The question considered is which pressure brings the lattice parameter a of Na2AlBC2 (P-6m2) to 3.1250 Å, with a tolerance of 0.0020 Å. It is answered by PBEsol calculations in GPAW. The search is restricted to the computed settings, namely 0, 2, 4 and 6 GPa.

The run at 0 GPa, the first of the series, gives 3.1610 Å. As pressure usually shortens the lattice parameters, and the value obtained so far was too high, the search continued with 2 GPa. The result was 3.1473 Å.

A straight line through the last two runs reaches the target at about 5.3 GPa. The nearest available setting is 6 GPa, which gives 3.1237 Å. This value lies within the tolerance of the target, and the search stops after three runs.

A complete list of the runs described above follows, arranged in the order of execution.

```json
[
  {"pressure (GPa)": 0, "a (Å)": 3.1610},
  {"pressure (GPa)": 2, "a (Å)": 3.1473},
  {"pressure (GPa)": 6, "a (Å)": 3.1237}
]
```